For LaLuTe6 (single layer), the biaxial strain in its plane was sought at which the work function equalled 5.120 eV to within 0.010 eV. The runs used vdW-DF-C09 in SIESTA. These calculations started from structures that had already been relaxed with PBE. The workflow allowed runs at -1.5, -0.75, 0, +0.75 and +1.5 % and at no other settings.

At 0 %, the first run gave 5.187 eV. The value was above the target. Since one run gave no direction, a second run followed at −0.75 %, giving 5.113 eV. This value was accepted as within the tolerance, which ended the search.